The goal is a mean nearest-neighbour distance of 2.95 Å, within 0.02 Å, among 11 crystals of space group R3m. We calculate candidates one by one with SCAN+rVV10 in VASP 6.6.1. The table lists the mean atomic mass of each candidate, which is already known.

| candidate | mean atomic mass (u) |
|---|---|
| KNbO3 | 36 |
| Bi2Se3 | 131 |
| WS2 | 83 |
| YInSeS | 79 |
| InBiS3 | 84 |
| InBiSe3 | 112 |
| MgCd3Se2S2 | 73 |
| MgGaInSe4 | 75 |
| MgHg3Se2S2 | 106 |
| InBiTe3 | 141 |
| TiTe2 | 101 |

For crystals of space group R3m, earlier results link a higher mean atomic mass to a larger mean nearest-neighbour distance in most cases, and we pick candidates accordingly.

First comes MgHg3Se2S2, with a result of 2.56 Å. Since the value is too low, we try InBiTe3, which has a higher mean atomic mass (141 u). It gives 3.00 Å. Fitting a straight line to the last two results gives about 137 u for the mean atomic mass. The closest candidate left is Bi2Se3 (131 u), which yields 2.90 Å. After three runs, no remaining candidate has a mean atomic mass between 131 u and 141 u, which is where the results and the search rule put the wanted crystal. The closest result comes from InBiTe3, with 3.00 Å.